At what biaxial strain in the (001) plane is the strain normal to the plane of GaAlSb2 (Cm) equal to −2.023 %, within 0.200 %? PBE calculations in VASP 6.6.1 give the answer. The search is limited to -2, -1, +1 and +2 %, as runs at other settings are not possible.

The search starts at −1 %, with a result of 0.758 %. +1 % comes next, because a crystal that is stretched in a plane usually gets thinner across it and the value so far is too high. It gives −0.933 %. A straight line through the two latest runs points to about +2.3 %. The run at +2 %, closest to it, gives −1.982 %. That result is close enough to −2.023 %. The search stops after three runs.

All runs described above are collected here in the order of execution.

| strain (%) | normal strain (%) |
|---|---|
| −1 | 0.758 |
| 1 | −0.933 |
| 2 | −1.982 |